Among 8 crystals of space group Immm, we seek one with a density of states near the Fermi level of 0.25 states/eV per atom ± 0.01 states/eV per atom, computing candidates in turn with revPBE using SIESTA 5.4.2. Before these calculations, each structure was relaxed with PBE. Already known for all candidates is the mean atomic mass, shown below.

| candidate | mean atomic mass (u) |
|---|---|
| TiTa2C3 | 74.3 |
| Co2IrSi6 | 53.2 |
| Co2PtSi6 | 53.5 |
| Co2RuSi6 | 43.0 |
| Ti3CN2 | 30.6 |
| Nb3CN2 | 53.1 |
| Hf3CN2 | 95.9 |
| Zr3CN2 | 52.3 |

For crystals of space group Immm, earlier results link a higher mean atomic mass mostly to a lower density of states near the Fermi level. This guides the selection.

1. First, Nb3CN2 is calculated: 0.43 states/eV per atom.
2. Since the value lies above the target, we turn to Hf3CN2, whose mean atomic mass is higher at 95.9 u. It gives 0.25 states/eV per atom.

The search stops here: this is the crystal sought.